The target is a mean nearest-neighbour distance of 1.9540 Å, within 0.0400 Å, among 10 crystals of space group R3m. Each candidate is calculated in turn with rev-vdW-DF2, using CP2K.

Below, the candidates appear with their mean atomic mass, which is known in advance.

```
candidate    mean atomic mass (u)
HgZnTe2                    130.29
Sb2Te2S                    106.16
As2Te2S                     87.42
Bi2Te2S                    141.04
InAlN2                      42.45
InSb3Te3Se3                109.98
Hg2TeS                     140.21
GeBiSbS4                    75.94
SiC                         20.05
AlIn4P5                     64.11
```

For crystals of space group R3m, earlier results show that the mean nearest-neighbour distance is mostly larger where the mean atomic mass is higher. This rule guides which candidate comes next. Starting with GeBiSbS4 gives 2.7452 Å. With the result too high, SiC is chosen for its lower mean atomic mass of 20.05 u. It returns 1.8917 Å. The value is below the target. A candidate with a higher mean atomic mass, InAlN2 at 42.45 u, gives 1.9611 Å. That value meets the target of 1.9540 Å, so this crystal is the one looked for.